### Finding a crystal with a chosen band gap among crystals that contain yttrium

The question: which of 8 crystals that contain yttrium has a band gap of 3.8 eV, within 0.1 eV? The band gap is calculated with optB88-vdW in SIESTA, one candidate at a time. Previous calculations already give one property for each candidate. That property is the formation energy. The table shows it.

| candidate | formation energy (eV/atom) |
|---|---|
| YAlO3 (cubic perovskite) | −3.6025 |
| YAlN2 (P3m1) | −1.6931 |
| SrYPb6 (Fm-3m) | −0.3725 |
| YScO3 (C2/m) | −3.8923 |
| YSb (rock salt) | −1.2576 |
| YTaIBr7 (P1) | −1.6635 |
| Y2PN (P4/mmm) | −1.6673 |
| Y2TiPbO6 (R32) | −3.0324 |

We know something from earlier results. In crystals that contain yttrium, the band gap is mostly smaller when the formation energy is higher. The search uses this.

1. We calculate SrYPb6 first. Its band gap is 0.0 eV.
2. The last result is too low. So the next candidate has a lower formation energy: YAlO3, at −3.6025 eV/atom. It gives 2.9 eV.
3. Too low. The next choice is YScO3, whose formation energy is lower, at −3.8923 eV/atom. Its result is 3.8 eV.

The target was 3.8 eV. This crystal meets it, so the search stops here.